We search 10 crystals that contain yttrium for a transverse speed of sound of 3.6 km/s within 0.1 km/s, running PBE in GPAW 26.7.0 for one candidate after another.

Known values of volume per atom from earlier calculations are collected here for all candidates.

| candidate | structure | volume per atom (Å³) |
|---|---|---|
| YHg | CsCl type | 25.95 |
| YSc2N3 | P-3m1 | 12.50 |
| YScGaN3 | P3m1 | 11.93 |
| YScInN3 | P3m1 | 12.99 |
| YP | rock salt | 22.73 |
| Ba2YNbO6 | Fm-3m | 15.37 |
| YAl2 | cubic Laves | 20.35 |
| YZnAlPd | F-43m | 18.27 |
| KYC4 | C2/m | 18.30 |
| Y4P2Se3 | P-43m | 32.14 |

Among crystals that contain yttrium, a larger volume per atom has mostly gone with a lower transverse speed of sound in earlier results. The search uses this to pick candidates.

1. The search begins with YZnAlPd, whose transverse speed of sound is 1.6 km/s.
2. The result is below the target. We move to a smaller volume per atom and try YScGaN3 (11.93 Å³), which gives 3.9 km/s.
3. The last two results, on a straight line, reach the target at a volume per atom of about 12.76 Å³. We take YScInN3 (12.99 Å³), the nearest remaining, and get 3.9 km/s.
4. Since the value is too high, we choose Ba2YNbO6, whose volume per atom is larger at 15.37 Å³. The result is 3.6 km/s.

With this result, the sought crystal is found and the search is complete.